We sought the biaxial strain in the (100) plane at which the volume per atom of Sr2HfTiO6 (Pmm2) reached 13.19 Å³ to within 0.06 Å³, using PET-OMat-S calculations in UPET 0.3.1. The available runs covered -3, -1.5, 0, +1.5 and +3 % and no other settings.

A first run at -1.5 % gave 13.09 Å³. The result so far was too low. It is known that stretching a crystal usually gives it more volume, so 0 % was chosen next and gave 13.38 Å³. No setting met the tolerance. The target of 13.19 Å³ lay between the results for -1.5 % and 0 %, which are neighbouring settings, but neither was close enough. The closest was -1.5 %, at 13.09 Å³, and a straight line between the two results reached the target at about -1.0 %.